At which share of P replaced by N would the entropy at 298 K of BP (zinc blende) come to 9.88 J/(K·mol of atoms), within 0.40 J/(K·mol of atoms)? This was determined by PET-OMAD-S calculations in UPET 0.3.1. The workflow allowed runs at 0, 33.3, 66.7 and 100 % and at no other settings.

A first calculation was made at 100 %. The result was 3.65 J/(K·mol of atoms). The first run sat at one end of the range of settings and fell short of the target. With settings left on one side only, 66.7 % was chosen next. It gave 6.32 J/(K·mol of atoms). A linear estimate from the last two runs put the target at about 22 %, so the next run was made at the nearest available setting, 33.3 %. It gave 8.69 J/(K·mol of atoms). The previous step moved in the right direction without reaching the target, so the search continued at 0 %, which gave 10.75 J/(K·mol of atoms). Between the neighbouring settings 0 % and 33.3 % the result crossed the target of 9.88 J/(K·mol of atoms), but neither setting gave a value within the tolerance, so no setting was found. The closest was 0 % at 10.75 J/(K·mol of atoms). On a straight line between the two results, the target was reached at about 14 %.